Among 10 crystals that contain nitrogen, a crystal with an effective electron mass of 0.24 mₑ ± 0.01 mₑ is sought. Candidates are calculated one by one with revPBE in VASP 6.6.1.

The candidates and their band gap, taken from earlier calculations:

```
candidate          band gap (eV)
Zr2Si3GeN8 (R-3m)          2.203
AlB2N3 (I-4m2)             3.246
AlBAsN (R3m)               0.395
ZrSi3Ge2N8 (R-3m)          0.709
YSc2GaN4 (I4/mmm)          0.601
Zr3Si3N8 (R-3m)            1.105
YSc2AlN4 (I4/mmm)          0.456
YSc2InN4 (I4/mmm)          0.749
Sc2AlN3 (I4/mmm)           0.357
InBN2 (P3m1)               0.744
```

The selection uses a trend seen in earlier results for crystals that contain nitrogen: a larger band gap mostly comes with a larger effective electron mass. YSc2GaN4 is taken first. Result: 0.33 mₑ. Since the result exceeds the target, the search turns to Sc2AlN3, whose band gap is smaller, at 0.357 eV. Its result is 0.23 mₑ. This meets the target within the tolerance, and the search among the crystals ends here.